### Matching a wanted maximum zone-centre phonon frequency without LO shift among crystals of space group I-42d

We look for a crystal among 10 crystals of space group I-42d with a maximum zone-centre phonon frequency without LO shift of 779 cm⁻¹, to within 20 cm⁻¹. Each run covers one candidate, with r2SCAN in the unnamed code.

Known mean atomic masses of the candidates:

```
candidate  mean atomic mass (u)
Mg2TeSe                    63.8
MgHgS2                     72.3
SiPbP2                     74.3
MgSiP2                     28.6
LiAlO2                     16.5
AgInTe2                   119.5
LiInS2                     46.5
MgCdS2                     50.2
SiO2                       20.0
MgZnS2                     38.5
```

Earlier results show that for crystals of space group I-42d the mean atomic mass and the maximum zone-centre phonon frequency without LO shift mostly move in opposite directions: a higher mean atomic mass, a lower maximum zone-centre phonon frequency without LO shift. The choice follows this rule.

Run 1, MgZnS2: 356 cm⁻¹.

Below target. The next candidate, LiAlO2, has a lower mean atomic mass of 16.5 u and gives 773 cm⁻¹.

This crystal is therefore the one looked for. Search complete after two runs.